The task is to find the share of Zn replaced by Mg at which the bulk modulus of LaZn (CsCl type) reaches 35.2 GPa, within 0.3 GPa. Each run is a PET-MAD-S 1.6 calculation in UPET. Only the settings 0, 25, 50, 75 and 100 % are supported for runs.

The search starts at 25 %, where the result is 39.0 GPa. This is too high, and one run does not show which way to go. A second run at 75 % gives 34.3 GPa.

Since the runs at 25 % and 75 % bracket the target, the next run is placed at 50 %. The result is 35.0 GPa. That lies within the tolerance, which ends the search. Interpolation between the runs places the exact value of 35.2 GPa at about 48.7 %.